## Search over biaxial strain in the (001) plane for a wanted minimum direct gap of YSc2InN4 (P4/mmm)

It was to be found at which biaxial strain in the (001) plane the minimum direct gap of YSc2InN4 (P4/mmm) comes to 1.44 eV, within 0.01 eV. For this, calculations were run with mBJ in VASP. The calculations were done on structures that had previously been relaxed with r2SCAN. Only -1, 0, +1 and +2 % are available as settings for these runs.

The search was started at 0 %, where 1.58 eV was obtained. Too high a value was obtained, and one run does not show which way to go. A second run at +2 % gave 1.31 eV.

By a linear estimate through the last two runs, about +1.0 % would be needed. At +1 %, the nearest setting available, 1.44 eV was obtained. With this result the target of 1.44 eV is reached within the tolerance, and the search was ended after three runs.